# Finding the pressure that gives AlHO2 (Cmc2_1) a chosen minimum direct gap

The question is at which pressure the minimum direct gap of AlHO2 (Cmc2_1) reaches 6.04 eV, within 0.03 eV. Calculations with PBEsol in the unnamed code are used to answer it. No settings other than 0, 0.3, 0.7, 3 and 10 GPa can be run.

The first setting tried is 0 GPa. It gives 5.41 eV. The opening run, at an outermost setting, returned a value below the target. All remaining candidates lie on one side of it. The search continues with 0.3 GPa, which gives 5.43 eV.

The last two runs define a straight line that meets the target at roughly 9.45 GPa. The setting 10 GPa lies closest to this. It gives 6.06 eV. With this value the target is reached within the tolerance. The search is complete.